The objective is a mean nearest-neighbour distance of 1.793 Å for ScAgC2 (P4/nmm), to within 0.001 Å, by adjusting the pressure. Each run is a PBE calculation in Quantum ESPRESSO. Calculations are available only at the following settings: 0, 2, 4 and 6 GPa.

At 0 GPa, the initial run gives 1.809 Å.
At this stage the result is too high. It is known that pressure usually brings the atoms closer together. The search therefore moves to 2 GPa, where the value is 1.803 Å.
Using a linear estimate from the last two runs, the target lies at about 5.3 GPa. The nearest available setting, 6 GPa, gives 1.793 Å.
This is within the tolerance of the target, and the search ends.